Target: an ionisation energy of 4.888 eV, tolerance 0.060 eV, among 11 films that contain tellurium. The calculations use r2SCAN in VASP 6.6.1 and treat one candidate at a time. The table lists the mean nearest-neighbour distance of every candidate, taken from earlier calculations.

<table>
<tr><th>candidate</th><th>crystal structure</th><th>film</th><th>mean nearest-neighbour distance (Å)</th></tr>
<tr><td>KNaTe(001)</td><td>Pnma</td><td>18.5 Å</td><td>3.21</td></tr>
<tr><td>Ge3Sn2Te4Se(11-20)</td><td>R3m</td><td>6.4 Å</td><td>2.69</td></tr>
<tr><td>ZnCdHgTe3(100)</td><td>Imm2</td><td>6.7 Å</td><td>2.71</td></tr>
<tr><td>AuTeI(001)</td><td>P2_1/c</td><td>7.1 Å</td><td>2.63</td></tr>
<tr><td>RbInTe2(101)</td><td>I4/mcm</td><td>5.6 Å</td><td>3.05</td></tr>
<tr><td>Mg3Te2S(110)</td><td>–</td><td>12 Å, S at the surface</td><td>2.66</td></tr>
<tr><td>AgInTe2(110)</td><td>I-42d</td><td>6.8 Å</td><td>2.75</td></tr>
<tr><td>Zn3Te2Se(11-20)</td><td>P3m1</td><td>4.3 Å</td><td>2.48</td></tr>
<tr><td>GeSnTe2(010)</td><td>Cm</td><td>10.7 Å</td><td>2.80</td></tr>
<tr><td>ZnCd2Te2Se(010)</td><td>Imm2</td><td>8.8 Å</td><td>2.63</td></tr>
<tr><td>MgCdHgTe3(010)</td><td>Imm2</td><td>9.2 Å</td><td>2.77</td></tr>
</table>

Earlier results on films that contain tellurium guide the selection. Where the mean nearest-neighbour distance is larger, the ionisation energy is mostly lower.

The first calculation treats RbInTe2(101) and yields 4.699 eV. That is too low, so the next candidate has a smaller mean nearest-neighbour distance: GeSnTe2(010), at 2.80 Å. It gives 4.856 eV. This crystal meets the target of 4.888 eV. The search ends after two runs.